To find the biaxial strain in the (110) plane that gives CsRb2ScF6 (I4/m) an in-plane stress of -2.0 GPa (within 0.2 GPa), I ran a series of PET-MAD-S 1.6+D3(BJ) calculations in UPET 0.3.1. The set of settings is fixed at -2.4, -1.2, +1.2 and +2.4 %, and runs outside that set are not possible.

I started at +2.4 %, which gives 1.5 GPa. The value so far is too high. Since more stretching needs more tensile stress, the next setting to try is +1.2 %, which gives 0.8 GPa. A linear estimate based on the last two runs suggests -3.6 %. The closest setting is -2.4 %, and the calculation there gives -1.9 GPa. That counts as a match for the target, and the search is finished after three runs.